Goal: find the biaxial strain in the (0001) plane at which the density of SiSnC2 (R3m) reaches 5.30 g/cm³, within 0.01 g/cm³. Calculations with PBEsol in VASP. We can compute at 0, +0.8, +1.6 and +2.4 %, and at no setting in between.

The first calculation, at 0 %, returns 5.43 g/cm³. As stretching a crystal usually lowers its density, a value that is too high calls for a step toward +0.8 %. That run gives 5.36 g/cm³. Drawing a line through the last two results gives about +1.49 %. At +1.6 % the result is 5.29 g/cm³. Close enough to the target of 5.30 g/cm³. Search finished.